The task is to bring the minimum optical phonon frequency of ZnCdTe2 (P3m1) to 29 cm⁻¹, within 1 cm⁻¹, by changing the pressure. Each run is a PBEsol calculation in GPAW. The available settings are 0, 1.5, 3 and 6 GPa. Runs at any other setting are not possible.

Our first calculation is at 0 GPa. It yields 32 cm⁻¹. The first setting lies at the end of the range. Its value is too high. So the search continues on the one side that is left, with 3 GPa. This gives 26 cm⁻¹. By a straight line through the last two runs, the target lies near 1.5 GPa. The nearest setting is 1.5 GPa. It yields 29 cm⁻¹. This is close enough to 29 cm⁻¹. The search ends after three runs.